Using PBE in ABINIT, I searched for the strain along [111] under uniaxial stress at which the volume per atom of AlN (zinc blende) equals 10.69 Å³, within a tolerance of 0.01 Å³. Runs are possible only at the following settings: -0.75, 0, +0.75 and +1.5 %.

At 0 %, the first calculation gave 10.67 Å³. With the result too low, I relied on the fact that stretching a crystal usually gives it more volume. That points towards +0.75 %, which gave 10.73 Å³. No setting meets the requirement. The target of 10.69 Å³ lies between the results for 0 % and +0.75 %, which are neighbouring settings, but neither result is within the tolerance. The closer of the two is 0 %, with 10.67 Å³. A straight line between the two results reaches 10.69 Å³ at about +0.25 %.